Selection of crystals that contain cobalt by transverse speed of sound

The aim is to identify, among 10 crystals that contain cobalt, a crystal whose transverse speed of sound is 2.822 km/s within 0.030 km/s. Calculations with EAM in LAMMPS 22 Jul 2025 are performed on one candidate at a time. Earlier calculations provide the mean nearest-neighbour distance of each candidate, as listed in the following table.

| candidate | structure | mean nearest-neighbour distance (Å) |
|---|---|---|
| FeCoNiPd | Pmm2 | 2.532 |
| CoNiCu | Imm2 | 2.506 |
| Co2Ni3Cu3 | P-4m2 | 2.507 |
| CoNi2Pt3 | P2/m | 2.594 |
| CoPdPt | I4mm | 2.610 |
| Co2NiPd | Cmmm | 2.582 |
| Co3Ni3Pt2 | P-4m2 | 2.542 |
| Al5CoPt | Cm | 2.703 |
| CoNi6Cu | P4/mmm | 2.492 |
| Co3Pd2 | C2/m | 2.577 |

For crystals that contain cobalt, the transverse speed of sound has been found in most cases to decrease as the mean nearest-neighbour distance increases, which informs the selection of the next candidate.

For CoPdPt, the first candidate, the transverse speed of sound is found to be 2.175 km/s. Because this value is below the target, the next calculation concerns CoNi6Cu, whose mean nearest-neighbour distance is smaller, at 2.492 Å. It returns 3.011 km/s. The last two results, taken along a straight line, suggest a mean nearest-neighbour distance near 2.519 Å. Among those not yet calculated, Co2Ni3Cu3 comes closest at 2.507 Å. Its result is 2.842 km/s. The value lies within the tolerance of the target, and the crystal sought has been identified after three runs.